For CdSe (zinc blende), the question is which share of Se replaced by S gives a mean nearest-neighbour distance of 2.5405 Å within 0.0040 Å. It is answered with Stillinger-Weber calculations, run in LAMMPS 22 Jul 2025. The choice is limited to 0, 33.3, 66.7, 83.3 and 100 %, since these are the only settings at which runs can be made.

The search starts at 83.3 %, with a result of 2.5324 Å. The value is below the target, and a single run does not show which way to go. A second run at 100 % gives 2.5266 Å. Following a straight line through the last two runs, the target lies near 60 %. The next run uses 66.7 %, the nearest setting, and gives 2.5421 Å. The target, 2.5405 Å, is reached within the tolerance, so the search ends.